Searching crystals of space group Pm for a target minimum direct gap

In this example we had 14 crystals of space group Pm and wanted to find one with a minimum direct gap of 5.2 eV, within 0.2 eV. We calculated the minimum direct gap with LAK in VASP, one candidate at a time. Before these calculations, the crystal structures had been relaxed with PBEsol.

We already had the mean atomic mass of all candidates, as shown in the table below.

| candidate | mean atomic mass (u) |
|---|---|
| YAlIn2N4 | 50.2 |
| Al3BN4 | 18.5 |
| Si2GeN4 | 26.4 |
| Sc3BN4 | 25.2 |
| BaSnC2S2N2Cl2 | 44.3 |
| Si4Ge3Sn | 56.1 |
| MgZn5Se3S3 | 57.0 |
| Lu3AlO6 | 64.8 |
| Hf2GeN4 | 69.4 |
| YAlGa2N4 | 38.9 |
| MgZnCd2O4 | 47.3 |
| Al3Ga3In2N8 | 39.5 |
| MgHg5Se3S3 | 113.4 |
| Cd4TeSe2S | 95.9 |

Our choice was guided by earlier results for crystals of space group Pm. In those, a higher mean atomic mass had mostly come with a smaller minimum direct gap.

1. We started with MgZnCd2O4. Its minimum direct gap was 1.2 eV.
2. We were below the target. Following the rule of thumb, we tried Al3BN4, whose mean atomic mass of 18.5 u is lower. The result was 5.3 eV.

This was the crystal we had been looking for, so the search stopped here.